## Finding the thickness of a film with (0001) faces that gives SiO2 (P3_121) a target minimum direct gap

We look for the thickness of a film with (0001) faces that brings the minimum direct gap of SiO2 (P3_121) to 3.528 eV, allowing a deviation of 0.009 eV. Each run uses PBEsol in GPAW 26.7.0. The geometry of each crystal was taken from a previous relaxation with PBE. Calculations can only be carried out at the following settings: 5.5, 7.4, 9.2 and 11 Å.

We start at 11 Å. The result is 3.698 eV. Next comes 7.4 Å, which gives 3.556 eV. It is chosen because the first run, made at the extreme setting, gave a value that was too high, so only settings on the opposite side are left to try.

The result improved without reaching the target. Continuing in the same direction to 5.5 Å yields 3.525 eV. This meets the target of 3.528 eV within the tolerance, and the search ends.